We want to know at which biaxial strain in the (001) plane the in-plane stress of LiH (rock salt) comes to 1.724 GPa, give or take 0.200 GPa. The calculations were done with MACE-MPA-0 in MACE. I should say that runs are possible at -2, -1, +1 and +2 % and at nothing in between.

At −2 %, the first calculation gave −2.241 GPa. The value so far is too low. Since more stretching needs more tensile stress, the next setting belongs on the side that corrects this, so I tried −1 %, which gives −1.036 GPa. Going by a straight line through the last two points, the target should be reached near +1.3 %. The nearest available setting, +1 %, gave 0.906 GPa. The linear estimate from the two latest runs is about +1.8 %. At +2 %, the nearest setting available, the result was 1.713 GPa. This result is close enough to 1.724 GPa, so no further runs are needed. The search took four runs in total.